## Pressure and the volume per atom of Ta4NbC5 (I4/mmm)

We seek the pressure for which the calculated volume per atom of Ta4NbC5 (I4/mmm) equals 10.955 Å³ within 0.010 Å³. All runs use PET-OMAD-S in UPET 0.3.1. For this question, the available settings are 0, 2, 4 and 8 GPa only.

The search starts at 4 GPa. The result there is 10.816 Å³.
Result so far: too low. Physical basis for the next step: pressure lowers the volume per atom. Next setting: 2 GPa, giving 10.885 Å³.
A straight line through the last two points puts the target near 0.0 GPa. We run at 0 GPa, the nearest available setting, and obtain 10.956 Å³.
This is within the tolerance, so the search ends.

The table below lists all runs described above, in the order in which they were made.

```
pressure (GPa)	volume per atom (Å³)
4	10.816
2	10.885
0	10.956
```